## Band gap of Ag2GeS3 (Cmc2_1) as a function of share of Ag replaced by Na

Target: a band gap of 1.50 eV ± 0.02 eV for Ag2GeS3 (Cmc2_1). Setting varied: share of Ag replaced by Na. Method: AM05 in VASP 6.6.1. Lattice parameters and atomic positions were fixed at the values from an r2SCAN relaxation. Runs are available only at 0, 25, 50, 75 and 100 %.

A first calculation at 25 % yields 1.00 eV. This is too low, and one run does not show which way to go, so a second run is made at 75 %. It gives 1.57 eV. The results at 25 % and 75 % lie on either side of the target. The run at 50 % in between gives 1.51 eV. This meets the target of 1.50 eV within the allowed deviation. No further runs are needed. Linear interpolation between the runs places the exact value of 1.50 eV at about 49.5 %.